Which of 12 films with (110) faces comes to an ionisation energy of 5.48 eV, within 0.06 eV, was determined through successive HSEsol calculations in VASP, one candidate per run. The atomic positions and cell shapes had been optimized beforehand with PBEsol.

For each candidate, the band gap had already been calculated. These values are as follows.

| candidate | crystal structure | film | band gap (eV) |
|---|---|---|---|
| ZnSe(110) | zinc blende | 10.0 Å | 2.8 |
| In3As2P(110) | C222_1 | 11.4 Å | 1.5 |
| SiS2(110) | I-42d | 11.7 Å | 3.4 |
| InP(110) | zinc blende | 10.4 Å | 1.6 |
| Pb2SeS(110) | P4/mmm | 12.0 Å | 1.4 |
| InTe(110) | C2/m | 8.3 Å | 0.9 |
| GaCuSe2(110) | I-42d | 5.9 Å | 1.4 |
| PbS(110) | rock salt | 12.5 Å | 1.5 |
| Hg2TeSe(110) | Pmc2_1 | 3.9 Å | 1.6 |
| K4NiPtH4(110) | P4/mmm | 8.5 Å | 1.0 |
| AlN(110) | rock salt | 7.2 Å | 1.9 |
| MgZn2O3(110) | – | 9 Å, Mg at the surface | 2.3 |

For films with (110) faces, earlier calculations indicate that the ionisation energy is mostly higher where the band gap is larger. The search made use of this. For SiS2(110), the first crystal calculated, the ionisation energy is 7.50 eV. Too high a value calls for a smaller band gap, so AlN(110), with 1.9 eV, follows and gives 5.33 eV. A linear estimate from the two latest results places the target near a band gap of 2.0 eV. The nearest remaining crystal is MgZn2O3(110) (2.3 eV), which yields 5.44 eV. This crystal is therefore the one that was sought, and the search ended there.